The aim is to find the biaxial strain in the (100) plane at which Ti2NiIrSi2 (Pmn2_1) has an in-plane stress of 1.547 GPa, to within 0.300 GPa. Calculations use CHGNet 0.3.0 in the chgnet package. The available settings are -3, -1.5, +1.5 and +3 %. No other settings can be run.

We start at -1.5 %. The result is -1.324 GPa. So far the value is too low. We know that more stretching needs more tensile stress. The search therefore moves to +1.5 % and obtains 1.719 GPa. The target is met within the tolerance, and the search is complete. For exactly 1.547 GPa, interpolation between runs gives a setting of about +1.33 %.